Let us find, among 8 crystals that contain silicon, one whose Fermi velocity is 2.8 ×10⁵ m/s within 0.3 ×10⁵ m/s. We calculate the candidates one by one with optB88-vdW in VASP 6.6.1. The structures used here were relaxed beforehand with PBE. Each candidate's mean atomic mass is known in advance and listed here.

| candidate | structure | mean atomic mass (u) |
|---|---|---|
| VNiSi | half-Heusler | 45.9 |
| SiSn | NiAs type | 73.4 |
| SiSn | CsCl type | 73.4 |
| SiSn | P2/c | 73.4 |
| TaVSi2 | R-3m | 72.0 |
| Ti2ZnSi | Pmmm | 47.3 |
| SiGe | P2/c | 50.4 |
| Nb2SiC | P4/mmm | 56.5 |

Among crystals that contain silicon, a higher mean atomic mass has mostly gone with a higher Fermi velocity in earlier results, which tells us where to look.

We start with Nb2SiC, which gives 5.6 ×10⁵ m/s. That's above the target. Next is Ti2ZnSi, whose mean atomic mass is lower at 47.3 u, and it gives 2.9 ×10⁵ m/s. This crystal meets the target, and we have found it after two runs.